# Searching crystals of space group Pmmm that contain platinum for a chosen maximum atomic spin moment

Which of 11 crystals of space group Pmmm that contain platinum has a maximum atomic spin moment of 0.80 μB, within 0.06 μB? The maximum atomic spin moment is calculated for one candidate at a time with PBE in GPAW. Earlier calculations give the volume per atom of each candidate, as listed below.

| candidate | volume per atom (Å³) |
|---|---|
| Fe2NiPt | 12.8 |
| MnFeNiPt | 13.1 |
| MnCoPdPt | 14.0 |
| Fe2PdPt | 14.0 |
| FeCoNiPt | 12.5 |
| Ni3Pt | 12.2 |
| MnNiPdPt | 13.9 |
| MnPdPtRu | 14.4 |
| MnFePdPt | 14.5 |
| FeCoPt2 | 13.8 |
| CoCuPt2 | 13.7 |

For crystals of space group Pmmm that contain platinum, earlier results give a useful rule: when the volume per atom is larger, the maximum atomic spin moment is mostly larger too. The choice below follows this rule.

Candidate 1 is FeCoNiPt, with a calculated maximum atomic spin moment of 2.88 μB. This is too high, so the next candidate should have a smaller volume per atom. We take Ni3Pt, whose volume per atom is 12.2 Å³. It gives 0.76 μB. This crystal meets the target of 0.80 μB within the tolerance. The search ends here, after two runs.